Here the question is at which biaxial strain in the (001) plane the Drude plasma energy of MgAg (CsCl type) comes to 8.511 eV (within 0.004 eV). Calculations with PBEsol in the unnamed code provide the answer. Runs are available at 0, +1.5, +3 and +4.5 % and at no other settings.

The first run, at 0 %, gives 8.519 eV.
Because the first run was already at a limit of the range and came out too high, the remaining choices all fall on one side. +1.5 % was next in line and produced 8.508 eV.
This meets the target of 8.511 eV within the tolerance, which concludes the search.
For exactly 8.511 eV, interpolating between the runs gives a setting of about +1.09 %.